Target: a volume per atom of 13.076 Å³ for VWSi4 (C2/m), within 0.010 Å³. Variable: strain along [010] under uniaxial stress. Method: PBEsol in Quantum ESPRESSO. Runs are available only at 0, +1, +2 and +3 %.

The first run, at 0 %, gives 12.936 Å³. Stretching a crystal usually gives it more volume. With the value too low, the next run uses +2 % and gives 13.047 Å³.

The value moved toward the target without reaching it, so the next run goes further, to +3 %. It gives 13.103 Å³. No setting meets the tolerance. The target 13.076 Å³ lies between the results of the neighbouring settings +2 % and +3 %, but neither is close enough. The closest is +3 %, at 13.103 Å³. Linear interpolation between the two reaches the target at about +2.5 %.